The aim is the biaxial strain in the (001) plane that brings the bulk modulus of BaS (rock salt) to 51 GPa, within 1 GPa. Calculations with PBEsol in Quantum ESPRESSO 7.5 answer this. Computations were restricted to -2, -1, 0, +1 and +2 %.

We start at 0 %, which gives 47 GPa.

This is too low, and one run does not show which way to go, so a second run is made at -2 %. It gives 54 GPa.

A linear estimate from the last two runs puts the target at about -1.1 %. The nearest setting available is -1 %, which gives 50 GPa.

The result matches the target of 51 GPa within tolerance, and no further runs are needed.

The runs described above are summarized in the following table, in order of execution.

```
strain (%)	bulk modulus (GPa)
0	47
-2	54
-1	50
```